**Selecting among crystals of space group R3m by formation energy**

This section identifies which of 9 crystals of space group R3m reaches a formation energy of −0.2389 eV/atom to within 0.0200 eV/atom. Each candidate is calculated in turn with SevenNet-0+D3(BJ) in SevenNet.

The following table lists the mean nearest-neighbour distance of the candidates, taken from earlier calculations.

| candidate | mean nearest-neighbour distance (Å) |
|---|---|
| AlGa4P5 | 2.356 |
| In2BiSbTe6 | 3.001 |
| Sb2TeSe2 | 2.912 |
| Mg2Zn3Cd2Se7 | 2.505 |
| ZnSnO3 | 2.046 |
| InCdAsTe | 2.683 |
| MnCdTe2 | 2.724 |
| Bi2Sb2Te3S3 | 2.918 |
| BiSbSe3 | 2.865 |

The choice of candidates follows a trend from earlier results for crystals of space group R3m: a larger mean nearest-neighbour distance mostly comes with a higher formation energy.

For Bi2Sb2Te3S3, the first candidate, the formation energy comes out as −0.3203 eV/atom. Since the result falls short of the target, the next candidate has a larger mean nearest-neighbour distance. This is In2BiSbTe6 (3.001 Å), which gives −0.2549 eV/atom. It is the crystal that was looked for, and the search ends here.